The question addressed here is which of 10 crystals of three elements has a volume per atom of 12.2 Å³, within 0.3 Å³. The volume per atom is calculated with vdW-DF-cx in SIESTA, one candidate at a time.

The known mean atomic masses of the candidates are listed in the table below.

\begin{tabular}{lrr}
\hline
candidate & structure & mean atomic mass (u) \\
\hline
WSnS4 & P-6m2 & 71.8 \\
Zr3HfO8 & P-4m2 & 48.3 \\
LaGaO3 & Imma & 51.3 \\
Ti2NbN3 & I4/mmm & 38.4 \\
Mn2NiPt & Pmmm & 90.9 \\
CoCuSn8 & C222 & 107.2 \\
ZrTiH2 & Pm & 35.3 \\
TaWGe & P3m1 & 145.8 \\
KBrO3 & R3m & 33.4 \\
ScInN2 & R-3m & 46.9 \\
\hline
\end{tabular}

The choice is guided by earlier results for crystals of three elements, in which those with a higher mean atomic mass mostly also have a larger volume per atom.

1. A first calculation for Zr3HfO8 yields 11.2 Å³.
2. With the value too low, LaGaO3 is chosen next for its higher mean atomic mass of 51.3 u. Its result is 11.9 Å³.

The result matches the target of 12.2 Å³, so this is the crystal that was looked for.